### Searching crystals of space group Cm that contain phosphorus for a target maximum zone-centre phonon frequency without LO shift

Target: a maximum zone-centre phonon frequency without LO shift of 380.1 cm⁻¹, tolerance 7.0 cm⁻¹, among 13 crystals of space group Cm that contain phosphorus. The calculations use SevenNet-l3i5 in SevenNet and treat one candidate at a time. The table lists the bulk modulus of every candidate, taken from earlier calculations.

| candidate | bulk modulus (GPa) |
|---|---|
| TaNb2P2C | 224.76 |
| AlGa6As5P2 | 64.66 |
| GaIn2As2P | 54.76 |
| AlGa2As2P | 66.97 |
| Al2GaAsP2 | 75.85 |
| GaInBiP | 46.24 |
| Ga2InAsP2 | 60.96 |
| Al3SbAsP | 61.66 |
| AlGaIn3P3N2 | 84.27 |
| Al4As3P | 71.41 |
| Ga4In4As3P5 | 59.02 |
| Al3Ga2InP6 | 73.08 |
| Ga5AsP4 | 69.41 |

The choice follows a trend seen in earlier results for crystals of space group Cm that contain phosphorus. Those with a higher bulk modulus mostly have a higher maximum zone-centre phonon frequency without LO shift.

1. The candidate Ga2InAsP2 goes first and gives 330.2 cm⁻¹.
2. The value is too low. Next comes AlGaIn3P3N2, with a higher bulk modulus of 84.27 GPa, and it gives 559.0 cm⁻¹.
3. A linear estimate points to a bulk modulus of roughly 66.04 GPa. The closest remaining candidate is AlGa2As2P, with 66.97 GPa. It yields 403.9 cm⁻¹.
4. The linear estimate from the last two results is a bulk modulus of about 64.32 GPa. The nearest remaining candidate is AlGa6As5P2, at 64.66 GPa, which gives 404.3 cm⁻¹.
5. For AlGa6As5P2, the value moves the wrong way. The bulk modulus alone does not settle the outcome. Since the value is too high, we choose Al3SbAsP, whose bulk modulus is lower at 61.66 GPa. Its result is 376.7 cm⁻¹.

The value falls within the tolerance, which makes this the crystal the search looks for.